# Target mean nearest-neighbour distance for Nb2CN (P-3m1): search over biaxial strain in the (0001) plane

At which biaxial strain in the (0001) plane does the mean nearest-neighbour distance of Nb2CN (P-3m1) reach 2.189 Å, within 0.001 Å? Calculations with PBEsol in Quantum ESPRESSO answer this. The available settings are -1, 0, +1 and +2 %. Runs at other settings are not possible.

Run 1 at 0 %: 2.199 Å.
With the value too high, the search moves toward -1 % because stretching a crystal usually moves its atoms apart. That run gives 2.190 Å.
This meets the target 2.189 Å within the tolerance. The search ends here, after two runs.